# Which pressure gives Ga2TeSe (P-6m2) the maximum zone-centre phonon frequency without LO shift we want

At what pressure does the maximum zone-centre phonon frequency without LO shift of Ga2TeSe (P-6m2) come to 320.53 cm⁻¹, to within 1.00 cm⁻¹? I looked for it with PET-MAD-S 1.6+D3(BJ), run in UPET 0.3.1. The runs are limited to 0, 1, 2, 3 and 4 GPa.

Starting at 2 GPa, I got 314.89 cm⁻¹. That is too low. One run doesn't show which way to go, so I made a second one at 4 GPa. It gives 324.82 cm⁻¹. Drawing a straight line through the last two points puts the target near 3.1 GPa. The nearest setting I can use is 3 GPa. It gives 319.96 cm⁻¹. At 3 GPa I get 319.96 cm⁻¹, which is within tolerance. That ends the search after three runs.